The aim is to find the biaxial strain in the (0001) plane at which the maximum zone-centre phonon frequency without LO shift of WS2 (P6_3/mmc) reaches 402.13 cm⁻¹, within 1.00 cm⁻¹. Calculations with rVV10 in VASP 6.6.1 are used to answer this. Calculations are available only at the settings -1.5, 0, +1.5 and +3 %.

A first calculation at 0 % gives a value of 417.63 cm⁻¹.

The first result exceeds the target. To learn which way the value changes, a second run is made at -1.5 %, and it yields 424.50 cm⁻¹.

A straight line fitted to the previous two runs crosses the target at about +3.4 %. The next calculation uses the closest available setting, +3 %, and yields 401.89 cm⁻¹.

That result is within the tolerance, and the search is complete after three runs.